## Finding the right biaxial strain in the (001) plane for a chosen volume per atom in MgTl (CsCl type)

At which biaxial strain in the (001) plane does the volume per atom of MgTl (CsCl type) reach 23.785 Å³, within 0.020 Å³? Calculations with PBEsol in Quantum ESPRESSO can answer this. Runs were possible at a fixed set of settings only. These were -0.75, 0, +0.75 and +1.5 %.

We start at -0.75 %. The result is 23.407 Å³. The current value is too low. Here the physics helps, since stretching a crystal usually gives it more volume. The next setting is therefore +0.75 %. It gives 23.785 Å³. Done. At +0.75 %, we get 23.785 Å³. In total, the search needed two runs.